The question here is at which strain along [010] under uniaxial stress the band gap of HfTiO4 (C2/m) reaches 2.654 eV, within 0.010 eV, and we answer it with PBEsol calculations in SIESTA. Now, runs can be done at -3, -1.5, 0, +1.5 and +3 %, but not at any other setting.

Beginning at 0 %, the result is 2.711 eV. We're too high, and we need a second point to see the trend, so we run at -1.5 %. The result is 2.776 eV. A straight line through the last two runs reaches the target at about +1.3 %. The nearest setting we can use is +1.5 %, and it gives 2.678 eV. Since the last step went the right way without reaching the target, +3 % is next, and it gives 2.654 eV. This lands close enough to 2.654 eV, so we are done after four runs.